The question was at which strain along [100] under uniaxial stress the mean nearest-neighbour distance of Au7Pd (Cmmm) would reach 2.838 Å, within 0.003 Å, and we answered it with PBEsol calculations in GPAW 26.7.0. Only the settings -3, -2, -1 and 0 % are admissible for the calculations.

We started at −2 % and got 2.814 Å. Since stretching a crystal usually moves its atoms apart, and our value was too low, we went to −1 % next. It came out at 2.838 Å. That was within the tolerance, so we stopped there.